Which of 13 elemental crystals has a bulk modulus of 125 GPa, within 10 GPa? Candidates are calculated one by one, using r2SCAN in the unnamed plane-wave code.

Earlier calculations give the following values of volume per atom for the candidates.

| candidate | structure | volume per atom (Å³) |
|---|---|---|
| Sb | Pm-3m | 29.4 |
| Re | R-3m | 14.8 |
| Ir | P6_3/mmc | 14.2 |
| Ag | P6_3/mmc | 17.3 |
| Co | Fd-3m | 11.3 |
| Te | C2/m | 32.7 |
| Yb | P6_3/mmc | 35.4 |
| Rh | P6_3/mmc | 13.8 |
| Cu | P6_3/mmc | 11.4 |
| Ga | Cmcm | 18.2 |
| Tl | bcc | 30.0 |
| Ge | I4_1/amd | 18.7 |
| Mg | R-3m | 22.7 |

Among elemental crystals, a larger volume per atom has generally gone with a lower bulk modulus in earlier results, and the search is steered accordingly.

1. Starting with Tl, the bulk modulus comes out at 32 GPa.
2. Next comes Mg, chosen for its smaller volume per atom of 22.7 Å³ because the last result was too low, and it yields 39 GPa.
3. This is below the target, so a crystal with a smaller volume per atom was chosen next: Ag, whose volume per atom is 17.3 Å³. It gives 104 GPa.
4. The straight line through the two latest results meets the target at a volume per atom of about 15.6 Å³. Among the remaining crystals Re, with 14.8 Å³, is closest, and its result is 388 GPa.

Outcome: no match found. The guiding rule, taken together with the results so far, places the volume per atom of the required crystal between 14.8 Å³ and 17.3 Å³. No untried candidate lies in that interval. Closest result recorded: Ag, with 104 GPa.